# The biaxial strain in the (001) plane at which ZnCdTeSe (Pm) attains a given density

The biaxial strain in the (001) plane is sought at which ZnCdTeSe (Pm) has a density of 5.334 g/cm³, within 0.010 g/cm³, using calculations with PBE in VASP 6.6.1. Calculations are available only at -2, -1, 0, +1 and +2 %.

The initial run at 0 % yields 5.399 g/cm³. Since stretching a crystal usually lowers its density and the present value is too high, +1 % is the natural next setting. It yields 5.338 g/cm³. With this value inside the tolerance, no further runs are needed.